Finding the thickness of a hydrogen-capped film with (001) faces at which Ge (diamond) reaches a chosen electron affinity

For Ge (diamond), the question is what thickness of a hydrogen-capped film with (001) faces gives an electron affinity of 3.62 eV, within 0.01 eV. Runs at different settings were calculated in GPAW with PBEsol. It should be kept in mind that runs are possible only at 5.7, 7.1, 8.5 and 10 Å.

Starting at 7.1 Å, the calculated value is 3.46 eV. So far the value is too low, and one run cannot tell which way to go. The second run, at 8.5 Å, gives 3.60 eV. This moved in the right direction, but not by enough. A run further on, at 10 Å, gives 3.62 eV. With this value inside the tolerance, the search is finished.